Finding a crystal with a given minimum direct gap among crystals that contain scandium

The question was which of 8 crystals that contain scandium had a minimum direct gap of 2.56 eV, within 0.10 eV. We calculated the minimum direct gap one candidate at a time, with PBEsol in the unnamed plane-wave code.

From earlier calculations we already had the formation energy of each candidate, listed below.

```
candidate,structure,formation energy (eV/atom)
ScAlN2,P-6m2,-1.51
ScNbPb2O6,P4/mmm,-2.32
Sc2GaInSiO8,Cm,-2.55
Sr2ScNbO6,Fm-3m,-3.20
ScTaO4,Pmn2_1,-3.14
Sc2Al2Ga2InN7,Imm2,-0.87
Sc7AlN8,Fmm2,-1.82
LuScF6,P2/m,-3.91
```

Earlier results for crystals that contain scandium showed that those with a higher formation energy mostly had a smaller minimum direct gap. We used that to guide the choice. We started with Sc2GaInSiO8, which gave 3.13 eV. It was too high, so we went for a crystal with a higher formation energy. That was Sc7AlN8, at -1.82 eV/atom, and it came out at 1.31 eV. From the last two results, a straight line gave about -2.32 eV/atom as the formation energy to aim for. Among the remaining crystals ScNbPb2O6 was closest, at -2.32 eV/atom, and it gave 1.39 eV. So this is where the search ended. From the results so far and the rule we followed, the crystal we wanted should have had a formation energy between -2.55 eV/atom and -2.32 eV/atom, but none of the untried candidates fell in that range. The closest we got was Sc2GaInSiO8, at 3.13 eV, and that was after three runs.